**Locating a crystal with a set formation energy among crystals that contain selenium**

Task: find which of 15 crystals that contain selenium has a formation energy of -0.6806 eV/atom, within 0.0200 eV/atom. The formation energy is calculated for one candidate at a time with RPBE+D3 in VASP 6.6.1. For each candidate, the mean nearest-neighbour distance from earlier calculations is as follows.

| candidate | structure | mean nearest-neighbour distance (Å) |
|---|---|---|
| BiSbTe2Se | R3m | 3.0009 |
| In2TeSe | R3m | 2.7792 |
| Al4SeS3 | P-3m1 | 2.3598 |
| Mg2Zn4Te3Se3 | P3m1 | 2.5497 |
| Ga2TeSe | R3m | 2.5252 |
| Al2TeSe | R3m | 2.5621 |
| Bi2SeS2 | P2/m | 2.8197 |
| Bi2Te2Se | P2/m | 3.0032 |
| Al4SeS3 | P-6m2 | 2.3598 |
| Cu2ZnSnSe4 | I-4 | 2.4390 |
| MgZn2CdSe4 | Pm | 2.5029 |
| Mg2Hg4Te3Se3 | P3m1 | 2.7025 |
| Bi2TeSeS | Pm | 2.9099 |
| KLiH2Se2 | P-4m2 | 2.0319 |
| AlGaIn2Se6 | P-6m2 | 2.5987 |

Earlier results for crystals that contain selenium show that those with a larger mean nearest-neighbour distance mostly have a higher formation energy. This guides the choice of candidates.

BiSbTe2Se is calculated first and gives -0.2217 eV/atom.

This is too high, so a crystal with a smaller mean nearest-neighbour distance is next: Al4SeS3 (P-3m1), with 2.3598 Å. It gives -0.8706 eV/atom.

A straight line through the two latest points meets the target near a mean nearest-neighbour distance of 2.5475 Å, so Mg2Zn4Te3Se3 (2.5497 Å) is chosen. Result: -0.6718 eV/atom.

This crystal meets the target, and no further candidates need to be checked.